Finding the pressure that gives LaIn2SbO6 (P-3m1) a target density

Our aim is a density of 6.55 g/cm³ for LaIn2SbO6 (P-3m1), within 0.01 g/cm³. The setting to vary is the pressure, and each run is a PBEsol calculation in VASP 6.6.1. Runs can be done at 0, 1.5, 3 and 6 GPa, but not at any setting in between or beyond.

We start at 0 GPa and get 6.48 g/cm³.

The value we have is too low, and we know that pressure raises the density. That points us to 1.5 GPa. This run gives 6.55 g/cm³. That is close enough to the target of 6.55 g/cm³, so the search ends after two runs.